Among 11 crystals that contain niobium, we search for one with a density of states near the Fermi level of 0.54 states/eV per atom within 0.01 states/eV per atom, calculating each candidate separately with LDA in SIESTA.

The volume per atom of each candidate is known from earlier calculations and is listed in the table below.

| candidate | structure | volume per atom (Å³) |
|---|---|---|
| TiNbRu2 | P4/mmm | 14.55 |
| NbAlC2 | P4/mmm | 10.26 |
| Nb3W5 | Im-3m | 16.01 |
| Hf2NbW2N5 | Cm | 10.51 |
| SrNbO3 | cubic perovskite | 12.73 |
| Hf2Ti2NbN5 | Cm | 10.26 |
| NbCrTe4 | P2/m | 24.83 |
| NbS2 | CdI2 type | 17.66 |
| HfTa2NbC4 | R3m | 11.05 |
| NbSiC2 | P6_3mc | 12.03 |
| NbVN2 | P-3m1 | 9.42 |

The next candidate was chosen using a trend from earlier results for crystals that contain niobium: a larger volume per atom mostly goes with a higher density of states near the Fermi level.

We start with Nb3W5, which gives a density of states near the Fermi level of 0.43 states/eV per atom. Too low, so a crystal with a larger volume per atom is tried: NbS2, at 17.66 Å³, which gives 0.54 states/eV per atom. This crystal is therefore the one the search was looking for.